Our task is to find, among 11 crystals of space group P4/mmm, a crystal whose maximum atomic spin moment is 0.755 μB, within 0.090 μB. We use SCAN in VASP 6.6.1 and calculate one candidate after another. The table below lists the mean nearest-neighbour distance for each candidate, taken from earlier calculations.

| candidate | mean nearest-neighbour distance (Å) |
|---|---|
| FeCo3 | 2.4530 |
| MnIr | 2.6079 |
| FePt | 2.6579 |
| FeNi | 2.4914 |
| Co2Ni9Pt | 2.4461 |
| Fe2Ni9Pt | 2.4649 |
| Mn2Ni9Pt | 2.4975 |
| NiPt | 2.6010 |
| Sr2HfRuO6 | 2.1571 |
| TaRuC2 | 2.1863 |
| Sr2CrWO6 | 2.0832 |

For crystals of space group P4/mmm, a larger mean nearest-neighbour distance mostly goes with a larger maximum atomic spin moment, as earlier results show. That helps us decide which candidate to try. For MnIr, the first one we try, the maximum atomic spin moment is 2.979 μB. To bring the value down, we go to a crystal with a smaller mean nearest-neighbour distance: TaRuC2, at 2.1863 Å. This gives 0.692 μB. This crystal meets the target of 0.755 μB, so no more candidates need to be checked. In total the search took two runs.